The search covers 12 crystals of space group I-4m2 and stops at one whose elastic constant C44 is 31.88 GPa, within 2.00 GPa. Calculations use PBE+D3(BJ) in CP2K, one candidate per run. Earlier calculations give the volume per atom of each candidate, listed below.

```
candidate	volume per atom (Å³)
AlIn2As3	26.691
Al2GaN3	10.821
Al3As2P	21.989
In3As2N	23.898
Al3As2N	17.703
Zn3SeS2	20.616
AlIn2P3	23.757
GaIn2N3	14.416
Al5Sb3As2	26.585
Al2GaSb3	29.163
SiGe9	22.988
Cd3SeS2	26.475
```

The choice of candidate follows a trend from earlier results for crystals of space group I-4m2: where the volume per atom is larger, the elastic constant C44 is mostly lower.

Calculation of Al3As2P comes first and gives 56.86 GPa.

The result is too high, so the next candidate has a larger volume per atom: Cd3SeS2, with 26.475 Å³. It gives 22.18 GPa.

From the last two results, a linear estimate puts the target at about 25.220 Å³ in volume per atom. Among those left, In3As2N is nearest at 23.898 Å³, and its result is 32.20 GPa.

This crystal is the one that was looked for, and the search ends after three runs.